## A search over strain along [001] under uniaxial stress for a target volume per atom of Al9Ir2 (P2_1/c)

Using PET-OMat-S in UPET, we look for the strain along [001] under uniaxial stress at which the volume per atom of Al9Ir2 (P2_1/c) comes to 16.14 Å³, with a tolerance of 0.02 Å³. Our runs are limited to the settings -3.6, -2.4, -1.2 and 0 %.

We begin with a run at -1.2 %, which gives 16.36 Å³. The current value is too high, and stretching a crystal usually gives it more volume. The next setting is therefore -2.4 %. It returns 16.25 Å³. A linear estimate from the last two points puts the target at about -3.6 %. The closest setting available is -3.6 %, and it yields 16.14 Å³. The search stops here, with three runs in total, because this value matches 16.14 Å³ closely enough.